This search looks among 12 films with (010) faces that contain phosphorus for an electron affinity of 3.88 eV within 0.04 eV. Each candidate is calculated in turn with PBE in the unnamed code. Each candidate's band gap, taken from earlier calculations, appears in the following table.

```
candidate	crystal structure	film	band gap (eV)
Al6As5P(010)	Cm	18.1 Å	1.004
Al2Ga2InAs2P3(010)	Cm	6.0 Å	0.519
GaInAsP(010)	Cm	8.2 Å	1.297
CoP2(010)	P2_1/c	5.5 Å	0.365
Al6SbAs3P2(010)	Cm	12.1 Å	1.382
Al2Ga2AsP3(010)	Cm	5.9 Å	0.503
Ga3Sb2P(010)	Imm2	19.0 Å	0.226
AlGa2SbP2(010)	–	12 Å, Sb at the surface	0.207
Al5Ga5In5As9P6(010)	–	10 Å, P at the surface	0.832
Al2GaAs2P(010)	Cm	4.0 Å	1.935
Ga2In3As2P3(010)	Cm	8.3 Å	1.170
AlTlAsP(010)	Pm	6.2 Å	0.634
```

Guiding the choice is a rule from earlier results for films with (010) faces that contain phosphorus: as band gap rises, electron affinity mostly falls. The first candidate is CoP2(010), with an electron affinity of 4.82 eV. Too high. Next is Al6SbAs3P2(010), whose band gap of 1.382 eV is larger, with a result of 3.87 eV. That matches 3.88 eV closely enough, so the search stops after two runs.